The pressure that gives HfNbGe2O8 (P-4m2) a chosen volume per atom

For HfNbGe2O8 (P-4m2), the volume per atom depends on pressure. The aim is a value of 10.823 Å³, within 0.020 Å³. The calculations are done with PBE in VASP 6.6.1. The settings at which a calculation may be performed are restricted to 0, 1.5, 3 and 4.5 GPa.

The first run is at 0 GPa. It gives 10.932 Å³. So far the result was too high. It is known that pressure lowers the volume per atom. That pointed to 1.5 GPa as the next setting. The run gave 10.813 Å³. The value is close enough to the target. No further runs are needed.